### Searching crystals of space group P6_3/mcm for a wanted volume per atom

I looked for a crystal among 9 crystals of space group P6_3/mcm with a volume per atom of 16.016 Å³ within 0.700 Å³, calculating one candidate at a time with MACE-MPA-0 in MACE. The table gives the known mean atomic mass of each candidate.

```
candidate  mean atomic mass (u)
La5Sb3                    132.5
Mo5Si3                     70.5
Hf3W2Si3                  123.4
Zr5SiSb3                   94.4
Ba3P                      110.7
Sc5CoSb3                   72.1
Zr5CdPb3                  132.2
Zr3Ta2Si3                  90.0
Li2CS3                     20.3
```

In earlier results for crystals of space group P6_3/mcm, the volume per atom was mostly larger where the mean atomic mass was higher. I took this as the guide for the search.

First candidate: Zr5CdPb3, giving 23.128 Å³.

The result is above the target, so I took Ba3P, with a lower mean atomic mass of 110.7 u. It gives 55.901 Å³.

Contrary to expectation from mean atomic mass, the result for Ba3P lies further from the target. The search continues with another candidate. Since the value is too high, the next choice is Li2CS3, whose mean atomic mass is lower at 20.3 u. The result is 15.971 Å³.

This crystal is the one being sought, so the search ends after three runs.